### Finding the biaxial strain in the (100) plane that gives LaTaSiGeO8 (I-4m2) a chosen band gap

The question here is at which biaxial strain in the (100) plane the band gap of LaTaSiGeO8 (I-4m2) reaches 4.881 eV, to within 0.010 eV. We answer it with HSE06@PBE calculations in GPAW. Before these calculations, the structures had been relaxed with another method, PBEsol. Runs were not possible at arbitrary settings. We could use -1.5, -0.75, 0, +0.75 and +1.5 % and no others.

At 0 %, the starting point, the calculation yields 5.014 eV. This is too high, and a single run does not tell us which way to go. So we make a second run, at +0.75 %, which gives 4.886 eV. The value is within the tolerance, which completes the search after two runs.